The question is this. At which share of Zr replaced by Ti does the Poisson's ratio of ZrH2 (I4/mmm) reach 0.4145, within 0.0007? We answer it with calculations using PBEsol in Quantum ESPRESSO. The choice is restricted. Runs are possible at 0, 25, 75 and 100 %, and not at values in between.

Our first run is at 25 %. It yields 0.4015.

We are below the target so far. To learn which way to go, we calculate at 100 % as well, which gives 0.4165.

One side of the target is covered by 25 %, the other by 100 %. The next run, at 75 %, sits between them and gives 0.4147.

The result lies within the tolerance, so no further runs are needed.

Between the runs, an interpolation places exactly 0.4145 at about 74.2 %.